The aim was to find the biaxial strain in the (010) plane for which the volume per atom of GaCuTeS (I2_12_12_1) equals 22.57 Å³ to within 0.02 Å³. To this end, PBE+D3(BJ) calculations were run with CP2K. The accessible settings are restricted to -2.4, -1.6, -0.8 and 0 %, and no runs are possible at any other value.

The starting point was −1.6 %, for which 22.44 Å³ was found.

A value that is too low has been obtained up to this point. Since stretching a crystal usually gives it more volume, the setting 0 % is selected next, and the result is 22.72 Å³.

According to a straight line through the last two runs, the target lies at about −0.86 %. The closest setting available, −0.8 %, gave 22.58 Å³.

This lies within the tolerance, and the search is ended.

The runs are summarized below in chronological order.

```
strain (%),volume per atom (Å³)
-1.6,22.44
0,22.72
-0.8,22.58
```